At which pressure does the lattice parameter a of TaRuN2 (P-6) reach 5.161 Å, within 0.002 Å? This is answered here by calculations with PBE in CP2K 2026.2. Calculations are available only at the following settings: 0, 1.5, 3 and 6 GPa.

A first calculation at 0 GPa yields 5.167 Å. The value so far is too high. Since pressure usually shortens the lattice parameters, the next setting to try is 3 GPa, which gives 5.148 Å.

From the last two runs, a linear estimate places the target at roughly 0.9 GPa. The next run is at 1.5 GPa, the closest available setting, and yields 5.158 Å. No available setting meets the target. Of the neighbouring settings 0 GPa and 1.5 GPa, whose results bracket 5.161 Å, neither is close enough, and 1.5 GPa comes nearest with 5.158 Å. Linear interpolation between them puts the target at about 1.0 GPa.